The aim is to find the biaxial strain in the (001) plane at which the volume per atom of CoNiPt2Si4 (Pm) reaches 13.823 Å³, within 0.010 Å³. This is determined by calculations with PBE in VASP 6.6.1. Calculations can be carried out only at the following settings: 0, +0.5, +1 and +1.5 %.

At +1 %, the first run yields 13.750 Å³. At this stage the result was too low. It is known that stretching a crystal usually gives it more volume. Accordingly, the search moved to +1.5 %, where the calculated value was 13.826 Å³. As this is within the tolerance of the target value, no further runs were made. The search required two runs.